Which of 16 crystals of two elements has a transverse speed of sound of 3.179 km/s, within 0.050 km/s? Candidates are calculated one after another with PBEsol in VASP.

Values of mean nearest-neighbour distance already calculated for the candidates are collected in the following table.

```
candidate   structure  mean nearest-neighbour distance (Å)
Ta2Mo          I4/mmm                                2.755
In2Rh          I4/mcm                                2.750
ZnS            P6_3mc                                2.320
Li3N         P6_3/mmc                                2.042
Y2C              R-3m                                2.452
CoCu        NiAs type                                2.455
CoPd3      Cu3Au type                                2.686
Pd3Pb      Cu3Au type                                2.855
Ni7Si4          P-6m2                                2.289
Ge5Sn3          P-43m                                2.553
CuPt           P4/mmm                                2.626
Mn3Ga           Fm-3m                                2.446
TlI         rock salt                                3.442
CoRh             Cmcm                                2.412
ReSi            P2_13                                2.398
NiGe2        fluorite                                2.454
```

The choice is guided by a trend seen in earlier results for crystals of two elements: as the mean nearest-neighbour distance rises, the transverse speed of sound mostly falls.

First, Li3N is calculated. Its transverse speed of sound is 5.317 km/s. This is too high, so a crystal with a larger mean nearest-neighbour distance is taken next: Ta2Mo, with 2.755 Å. It gives 1.992 km/s. A straight line through the last two points meets the target at a mean nearest-neighbour distance of about 2.500 Å. The nearest remaining crystal is CoCu (2.455 Å), which gives 2.827 km/s. A linear estimate from the last two results places the target near a mean nearest-neighbour distance of 2.329 Å. The closest remaining candidate, ZnS at 2.320 Å, yields 2.861 km/s. Too low. A smaller mean nearest-neighbour distance is chosen next, that of Ni7Si4 (2.289 Å), which yields 3.165 km/s. This matches 3.179 km/s within the tolerance, so the search is concluded with this crystal.